At which biaxial strain in the (0001) plane does the mean nearest-neighbour distance of GaInAs2 (R3m) come to 2.490 Å, within 0.002 Å? This is determined here by calculations with PBEsol, carried out in VASP 6.6.1. Runs can be performed at -1.2, 0, +1.2 and +2.4 %, and at no settings in between.

A first calculation at 0 % returns 2.499 Å. At this point the result is too high. It is known that stretching a crystal usually moves its atoms apart. This points the search toward -1.2 %, where the value is 2.489 Å. This meets the target of 2.490 Å within the tolerance, so the search stops after two runs.